# Searching crystals of four elements for a target Debye temperature

Target: a Debye temperature of 360.0 K, within 10.0 K, from a pool of 9 crystals of four elements. Each run covers one candidate, using PBEsol in the unnamed plane-wave code. For each candidate, the mean nearest-neighbour distance from earlier calculations is as follows.

| candidate | structure | mean nearest-neighbour distance (Å) |
|---|---|---|
| Ti3NbAl2N2 | P3m1 | 2.26 |
| HfTi2WSi4 | Pmm2 | 2.62 |
| Al10GaInAs12 | Amm2 | 2.46 |
| TiTaVC3 | Imm2 | 2.12 |
| TaW2CN2 | P-6m2 | 2.19 |
| HfTiZn2O6 | R3 | 1.95 |
| HfVSiC | P4/mmm | 2.30 |
| Cs4ZrGeCl12 | R-3m | 2.66 |
| La2CdSiO6 | R-3 | 1.96 |

Guiding the search is a trend seen earlier in crystals of four elements, whose members with a larger mean nearest-neighbour distance mostly show a lower Debye temperature.

Starting from Ti3NbAl2N2, the calculated Debye temperature is 683.6 K. With the result too high, we turn to Cs4ZrGeCl12, which has a larger mean nearest-neighbour distance (2.66 Å). Result: 140.4 K. A straight line through the last two results puts the target at a mean nearest-neighbour distance of about 2.50 Å. Of the candidates left, Al10GaInAs12 comes nearest with 2.46 Å, and it gives 359.4 K. This crystal is the one sought, so the search ends after three runs.